Runs with bond-order in LAMMPS 22 Jul 2025 determine at which biaxial strain in the (001) plane the strain normal to the plane of Cd4Te3Se (P-43m) comes to −0.954 %, within 0.200 %. Results can be obtained for -1.6, -0.8, +0.8 and +1.6 %, but not for intermediate or other settings.

The run at −1.6 % comes first and gives 1.754 %. As the value is too high and a crystal that is stretched in a plane usually gets thinner across it, the next run uses −0.8 %. The result is 0.881 %. A linear estimate from the last two runs gives about +0.88 %. The closest setting available is +0.8 %, which yields −0.869 %. The result meets the target of −0.954 % within tolerance, so the search stops here, after three runs.